Calculations with PBE in CP2K are used to locate the biaxial strain in the (001) plane at which the maximum zone-centre phonon frequency without LO shift of TiN (rock salt) equals 530 cm⁻¹ to within 2 cm⁻¹. Runs are available only at 0, +1.2, +2.4 and +3.6 %.

Run 1 at 0 %: 507 cm⁻¹. A run at one limit of the range gave a value that is too low. The search can only move inward from there. Next comes +2.4 %, with a result of 529 cm⁻¹. This is within the tolerance, and the search ends.